**The effective electron mass of crystals that contain tantalum: a screening for a specified value**

From a set of 8 crystals that contain tantalum, a crystal with an effective electron mass of 0.56 mₑ, within 0.02 mₑ, is to be found. For this, TPSS calculations in VASP are carried out on one candidate after another. The geometries were not optimized with the present method. They had been relaxed with PBE in advance. The following table gives, for each candidate, the band gap taken from earlier calculations.

```
candidate       band gap (eV)
TaBiO4 (Cmmm)            1.91
Li2TaNbS6 (R3)           0.90
Ta3N5 (Cmcm)             1.26
Li2TaPO6 (R3)            3.69
Li2TaAsO6 (R3)           2.83
TaSbO5 (Amm2)            1.17
Ta3SbO10 (Pm)            1.69
Li2TaSbO6 (R3)           3.11
```

Earlier results for crystals that contain tantalum show that those with a larger band gap mostly have a larger effective electron mass. This guides the choice of candidates.

The first candidate is Li2TaAsO6, with a calculated effective electron mass of 0.71 mₑ. Since the value exceeds the target, the next candidate should have a smaller band gap. The calculation for Ta3SbO10, whose band gap is 1.69 eV, gives 0.96 mₑ. The result for Ta3SbO10 departs from the expected trend and lies further from the target. This indicates that the band gap alone does not govern the outcome. The search proceeds nonetheless. Because the result lies above the target, the choice falls on a crystal with a smaller band gap, namely Li2TaNbS6 (0.90 eV). The calculated value is 0.55 mₑ. This lies within the tolerance, and the crystal is accordingly the one being looked for.